Suppose we need a formation energy of −1.396 eV/atom, within 0.070 eV/atom, and have 13 crystals that contain potassium to choose from. Using PBE+U in VASP 6.6.1, we calculate the formation energy of one candidate after another.

From earlier calculations we already know the volume per atom for each candidate:

| candidate | structure | volume per atom (Å³) |
|---|---|---|
| KNa3Co4F12 | Pm | 12.73 |
| K2NaV3O9 | Pm | 14.74 |
| K2Mn2Sb2O7 | P-3m1 | 20.12 |
| K2MnNiF8 | P2_1/c | 14.94 |
| K4Co3O5 | P-1 | 16.92 |
| Cs3K3MnO4 | P6_3mc | 23.54 |
| KFeSi2O6 | C2/c | 11.88 |
| KZr2CoF11 | C2/m | 15.78 |
| RbK2Mn2F7 | I4/mmm | 16.77 |
| K2Co2Sb2O7 | C2/m | 19.08 |
| KGa3NiO6 | P-1 | 17.36 |
| K2NiCuF6 | P4mm | 13.57 |
| KNaCoF4 | P4/mmm | 14.88 |

Earlier results show a rule for crystals that contain potassium: if the volume per atom is larger, the formation energy is mostly higher too. The choice follows this rule.

The first candidate is K2NaV3O9, with a formation energy of −2.346 eV/atom. Too low. We pick a crystal with a larger volume per atom, K2Co2Sb2O7 (19.08 Å³), and get −1.662 eV/atom. A linear estimate from the last two results points to a volume per atom near 20.77 Å³. The closest remaining candidate is K2Mn2Sb2O7, at 20.12 Å³, which gives −1.839 eV/atom. This is a step in the wrong direction: K2Mn2Sb2O7 breaks the rule of thumb. More than volume per atom matters here, and we keep looking. Since the value is too low, the next candidate has a larger volume per atom: Cs3K3MnO4 with 23.54 Å³, giving −1.395 eV/atom. This crystal meets the target within the tolerance, and the search ends after four runs.